The task: find one of 15 crystals of three elements whose density is 5.36 g/cm³, within 0.10 g/cm³. We calculate candidates one by one with SevenNet-l3i5+D3(BJ) in SevenNet.

Each candidate comes with a known mean atomic mass, listed below.

| candidate | mean atomic mass (u) |
|---|---|
| KSbO3 (R-3) | 42 |
| TiGe2O6 (C2) | 32 |
| RbTlO (P4/nmm) | 102 |
| MgCd7O8 (R3m) | 59 |
| MgTiSe3 (P4mm) | 62 |
| ZrTi3O8 (P1) | 30 |
| HfRhSb (half-Heusler) | 134 |
| Mg2PBr (R3m) | 40 |
| Hf3TiS8 (P2/m) | 70 |
| SrZrO3 (P4mm) | 45 |
| In4Se3S (P3m1) | 91 |
| YAl2N3 (P2_1/m) | 31 |
| Al4BiAs3 (P3m1) | 68 |
| ScInN2 (Imma) | 47 |
| Al4GeO8 (C2/m) | 24 |

Earlier results for crystals of three elements show that those with a higher mean atomic mass mostly have a higher density. We use this to guide the choice.

Candidate one is Mg2PBr. The calculation gives 2.55 g/cm³. The value falls short. We choose In4Se3S, whose mean atomic mass of 91 u is higher. The calculation yields 5.22 g/cm³. A straight line through the two latest results points to a mean atomic mass near 94 u. The remaining candidate closest to this is RbTlO (102 u). The calculation yields 5.31 g/cm³. So this crystal is the one we want. The search ends.